Calculations with MACE-MPA-0 in MACE 0.3.16 are used to determine the strain along [110] under uniaxial stress at which LuGa5Co (P4/mmm) has a uniaxial stress of -0.89 GPa, within 0.20 GPa. Runs can be carried out at -1.6, -0.8, +0.8 and +1.6 %, and at no other settings.

Starting at +1.6 %, the calculation returns 1.82 GPa.
It is known that more stretching needs more tensile stress. With the current value too high, the search therefore continues at -0.8 %, where the result is -0.96 GPa.
Since the target of -0.89 GPa is met within the tolerance, the search stops here.
From interpolation between the runs, a value of exactly -0.89 GPa is expected at about -0.740 %.